### Selecting from crystals with the rock-salt structure by bulk modulus

Our task is to find, among 13 crystals with the rock-salt structure, a crystal with a bulk modulus of 42.0 GPa, within 9.0 GPa. Each candidate is calculated in turn with rVV10, using the unnamed code. Earlier calculations provide the mean nearest-neighbour distance for each of the candidates, and we collect these values in the table that follows.

| candidate | mean nearest-neighbour distance (Å) |
|---|---|
| ThS | 2.89 |
| GeTe | 3.05 |
| GeS | 2.75 |
| PbS | 3.02 |
| NiO | 2.12 |
| SnS | 2.95 |
| ZrN | 2.31 |
| SnO | 2.57 |
| TiN | 2.14 |
| BN | 1.76 |
| PbTe | 3.30 |
| ThC | 2.70 |
| GeSe | 2.87 |

Earlier results for crystals with the rock-salt structure show that those with a larger mean nearest-neighbour distance mostly have a lower bulk modulus, and this guides our choice among the candidates.

For the first candidate, ZrN, the bulk modulus comes to 241.7 GPa. This is too high, so a crystal with a larger mean nearest-neighbour distance is chosen next: PbTe, with a mean nearest-neighbour distance of 3.30 Å. It gives 40.4 GPa. This crystal thus meets the target of 42.0 GPa within the tolerance, and the search is complete after two runs.